Using PBE in Quantum ESPRESSO 7.5, I calculate the volume per atom of 13 crystals that contain iron one by one until one comes to 14.69 Å³, within 0.60 Å³. Below is the mean atomic mass of all candidates, known before the search.

```
candidate  structure  mean atomic mass (u)
FeCoSn2       P6/mmm                  88.0
FeS2            Pa-3                  40.0
Fe2Ni3          Immm                  57.6
CaMgFeH6       F-43m                  14.0
GaFe2Sb         P2_1                  75.8
LiFeO2        P6_3mc                  23.7
MnFePd6        Fm-3m                  93.7
SrFe2Bi2      I4/mmm                 123.5
Sc2FeSe4      spinel                  65.9
Fe2CoNi         Pmm2                  57.3
NbFeB          P-62m                  53.2
Fe2Ni         I4/mmm                  56.8
FeGe           P2_13                  64.2
```

Earlier results for crystals that contain iron show that those with a higher mean atomic mass mostly have a larger volume per atom. I use this to choose the next candidate.

1. The first candidate is CaMgFeH6, and its volume per atom comes out as 8.43 Å³.
2. The result is below the target. I therefore choose NbFeB, with a higher mean atomic mass of 53.2 u, and get 10.99 Å³.
3. This is too low, so I take a crystal with a higher mean atomic mass next: GaFe2Sb, whose mean atomic mass is 75.8 u. It gives 14.65 Å³.

This is the crystal I was after, which ends the search.